Target: a volume per atom of 20.44 Å³ for ZnS (zinc blende), within 0.10 Å³. Setting varied: share of Zn replaced by Mg. Each run is calculated with PBE in VASP. The workflow accepts 0, 25, 50, 75 and 100 % as settings and no others.

At 0 %, the first run yields 20.18 Å³.

Only settings on one side of the first run remain, since that run sat at the end of the range and fell below the target. Running 25 % gives 20.89 Å³. Between 0 % and 25 % the result passes the target of 20.44 Å³, but both values stay outside the tolerance and no further setting is available. The best result is 20.18 Å³, at 0 %. A straight line through the two results reaches the target at about 9 %.